Screening sheets that contain oxygen for a chosen ionisation energy

The task is to find which of 9 sheets that contain oxygen reaches an ionisation energy of 6.66 eV ±0.10 eV. Candidates are run one by one with rVV10 in VASP.

Here are the candidates with their band gap, taken from earlier calculations:

| candidate | form | band gap (eV) |
|---|---|---|
| CaCl2O4 | single layer | 2.744 |
| ZnWO4 | single layer | 3.421 |
| PdPtTe4O10 | 2 layers | 0.460 |
| Al2Si4O11 | single layer | 4.127 |
| PbO | 4 layers | 1.418 |
| HfW2O8 | 2 layers | 3.679 |
| NbBr2O | 2 layers | 0.829 |
| PbSeO3 | 2 layers | 3.029 |
| SnO | 4 layers | 1.679 |

For sheets that contain oxygen, previous calculations show band gap and ionisation energy mostly rising together: a larger band gap, a higher ionisation energy. The choice follows from that.

First up: PbO, giving 4.36 eV. As the value fell short of the target, ZnWO4, whose band gap is larger at 3.421 eV, was calculated next and gave 7.74 eV. Joining the last two results by a straight line, the target falls at a band gap of about 2.781 eV. Next is CaCl2O4, at 2.744 eV: 5.01 eV. Linear estimate: the target sits at a band gap near 3.153 eV. Of the remaining candidates, PbSeO3 (3.029 eV) is closest, giving 6.03 eV. Short answer: no hit. If the results so far and the search rule hold, the wanted crystal should have its band gap between 3.029 eV and 3.421 eV, and the untried candidates all lie outside that range. Closest result: PbSeO3 with 6.03 eV.